Dependence of the density of NiAg2Sn (Heusler) on pressure

At which pressure does the density of NiAg2Sn (Heusler) equal 10.36 g/cm³, within 0.04 g/cm³? r2SCAN+rVV10 calculations in VASP are used to answer this. Runs are available at 0, 3, 6 and 12 GPa and at no intermediate or further settings.

The run at 3 GPa is the first and gives 10.12 g/cm³. It is known that pressure raises the density. With the current value too low, this points to 12 GPa as the next setting. The run gave 10.73 g/cm³. From the last two runs, a linear estimate gives roughly 6.5 GPa. The next run is therefore at 6 GPa, the nearest possible setting, and gives 10.34 g/cm³. This is sufficiently close to the target of 10.36 g/cm³, so the search ends after three runs.

All runs described above are summarised in the following table in chronological order.

| pressure (GPa) | density (g/cm³) |
|---|---|
| 3 | 10.12 |
| 12 | 10.73 |
| 6 | 10.34 |